### Screening of crystals of space group R3m for density

For 10 crystals of space group R3m, the question is which one reaches a density of 2.849 g/cm³ within 0.200 g/cm³. One candidate after another is calculated with PBE+D3(BJ), using the unnamed code.

Known values of the mean atomic mass for all candidates appear in the table below.

| candidate | mean atomic mass (u) |
|---|---|
| SnTe | 123 |
| BaTiO3 | 47 |
| MoS2 | 53 |
| AlTlTeO2 | 78 |
| PH12C6SN3 | 8 |
| BN | 12 |
| InGaZnO4 | 45 |
| CoO | 37 |
| InSe | 97 |
| SO | 24 |

For crystals of space group R3m, earlier results indicate that the density is mostly higher where the mean atomic mass is higher. This trend guides the choice.

The first candidate is MoS2, with a calculated density of 5.145 g/cm³.

Because the last result is too high, PH12C6SN3 is chosen next for its lower mean atomic mass, 8 u. It yields 1.541 g/cm³.

Joining the last two results by a straight line gives a mean atomic mass of roughly 24 u for the target. With a mean atomic mass of 24 u, SO is the closest of those left, and its result is 2.798 g/cm³.

This crystal is therefore the one sought, and the search ends.